A search through crystals of space group Fm-3m for a wanted value of Fermi velocity

Among 14 crystals of space group Fm-3m, one with a Fermi velocity of 4.836 ×10⁵ m/s, within 0.400 ×10⁵ m/s, is to be found. Candidates are calculated one by one with PBEsol in GPAW. Earlier calculations give the volume per atom of each candidate, listed in the table below.

```
candidate,volume per atom (Å³)
Mo3Si,14.47
Ru3Si,13.24
Li3Mg,20.15
NaLi3,24.42
Si3Sn,17.57
GaOs3,14.08
GaRu3,13.67
Ge3Sn,20.32
Ni3Sn,12.48
Cu3Bi,15.66
V3Cr,12.49
Li3Pb,18.24
Au3Ge,17.54
NbFe3,12.40
```

Among crystals of space group Fm-3m, a larger volume per atom mostly goes with a higher Fermi velocity, according to earlier results. This helps us choose the next candidate.

Our first choice is Cu3Bi, which gives 7.766 ×10⁵ m/s. This is too high, so we turn to a crystal with a smaller volume per atom: V3Cr, with 12.49 Å³. It gives 4.007 ×10⁵ m/s. The linear estimate from the last two results is a volume per atom of about 13.19 Å³. We take Ru3Si, whose volume per atom of 13.24 Å³ is nearest, and obtain 2.346 ×10⁵ m/s. Contrary to the rule of thumb, Ru3Si takes us further from the target. Other factors besides the volume per atom must play a role, and we carry on. We are below the target, so we move to Mo3Si, with a larger volume per atom of 14.47 Å³. Its result is 4.603 ×10⁵ m/s. Since this crystal meets the target, the search is finished after four runs.